On the biaxial strain in the (001) plane required for a given volume per atom of VW2 (Fmmm)

The question considered here is which biaxial strain in the (001) plane gives VW2 (Fmmm) a volume per atom of 15.36 Å³, to within 0.03 Å³. It is answered with RPBE calculations carried out in VASP. The set of settings at which calculations were possible is limited to -1.6, -0.8, 0, +0.8 and +1.6 %.

The starting point is 0 %, for which the calculation returns 15.51 Å³. The search has so far produced a value that is too high. As stretching a crystal usually gives it more volume, the next run is made at -0.8 %, which returns 15.38 Å³. With this result inside the tolerance, the search is complete after two runs.